**Screening crystals of space group I4_1/amd for a chosen effective hole mass**

The task is to find which of 13 crystals of space group I4_1/amd has an effective hole mass of 1.77 mₑ, within 0.09 mₑ. The effective hole mass is calculated for one candidate at a time, with PBEsol in Quantum ESPRESSO.

For each candidate, the minimum direct gap is already known from previous calculations. The table collects these values.

```
candidate,minimum direct gap (eV)
ScSbO4,2.23
NbBO4,2.80
ZrCO4,4.46
Li3AlN2,0.50
YPO4,6.07
BaLi2O2,2.76
Li3GaN2,1.68
SnSiO4,2.26
BaAg2O2,1.84
SrCu2O2,1.70
HfZnN2,1.79
CaLi4N2,1.58
TaBO4,3.65
```

Within crystals of space group I4_1/amd, the effective hole mass is mostly larger where the minimum direct gap is larger. This rule from earlier results directs the search.

The first candidate is Li3GaN2. Its effective hole mass comes out as 0.87 mₑ.

The result is too low. So the search turns to a larger minimum direct gap. The choice is NbBO4, at 2.80 eV. Its result is 1.82 mₑ.

This is within the tolerance. This crystal is the one sought.